### Finding a crystal with the wanted minimum direct gap among crystals that contain germanium

The question is which of 14 crystals that contain germanium has a minimum direct gap of 1.97 eV, within 0.08 eV. I calculated candidates one at a time using PBE in GPAW.

From earlier calculations I have the mean nearest-neighbour distance for every candidate:

| candidate | mean nearest-neighbour distance (Å) |
|---|---|
| Si3GeC2 (C222_1) | 2.0069 |
| MgGeO3 (I4/mcm) | 1.9584 |
| SiGe (P6_3mc) | 2.4221 |
| Ge8Te3Se2S3 (C2/m) | 2.6938 |
| GePb3TeSe3 (Cm) | 2.8617 |
| Si2GeSnO8 (Cmmm) | 1.8455 |
| ZnIn2GeO6 (R-3) | 1.9911 |
| SiGe6O8 (P6_3mc) | 1.8453 |
| HfTi2GeO8 (Imm2) | 1.9496 |
| Ge3Sn3N8 (P-6) | 1.9184 |
| Si3Ge (Imm2) | 2.3780 |
| Hf2GeSnO8 (Cmm2) | 2.0021 |
| TiGeO4 (Pmn2_1) | 1.9220 |
| ZnGeN2 (R-3m) | 2.0985 |

I chose the next candidate using a trend from earlier results for crystals that contain germanium: where the mean nearest-neighbour distance is larger, the minimum direct gap is mostly smaller.

First candidate: Ge8Te3Se2S3, with 0.20 eV. To bring the value up I chose Si3GeC2, with a smaller mean nearest-neighbour distance (2.0069 Å). It gives 0.33 eV. That is too low, so next is a crystal with a smaller mean nearest-neighbour distance: SiGe6O8, with 1.8453 Å. It gives 2.78 eV. Linear estimate: mean nearest-neighbour distance of about 1.8987 Å. Nearest candidate left: Ge3Sn3N8 (1.9184 Å), result 0.57 eV. The linear estimate from the last two points gives a mean nearest-neighbour distance of about 1.8721 Å. Of the remaining crystals, Si2GeSnO8 comes closest at 1.8455 Å, with 2.17 eV. After five runs, the search ends without a match. Going by the results so far and the rule I used to pick candidates, the crystal I am after should have a mean nearest-neighbour distance between 1.8455 Å and 1.9184 Å, but none of the untried candidates falls in that range. The closest I got was Si2GeSnO8, at 2.17 eV.